In this example we ask at which thickness of a film with (010) faces the mean nearest-neighbour distance of OsP2 (Pnnm) reaches 2.2551 Å, within 0.0006 Å. We answer the question with calculations using PET-OMAD-S in UPET. The available settings are limited to 8.8, 11.8, 14.7 and 17.7 Å, and the answer must be sought among these.

We begin at 14.7 Å and obtain 2.2659 Å. The result exceeds the target. With only one point, the right direction is unknown, so a second calculation follows at 17.7 Å. It gives 2.2676 Å. The change went the wrong way. A run on the other side, at 11.8 Å, yields 2.2616 Å. The direction was correct, but the target has not yet been reached. Continuing to 8.8 Å, we obtain 2.2552 Å. This lies within the tolerance, and we stop the search at this point.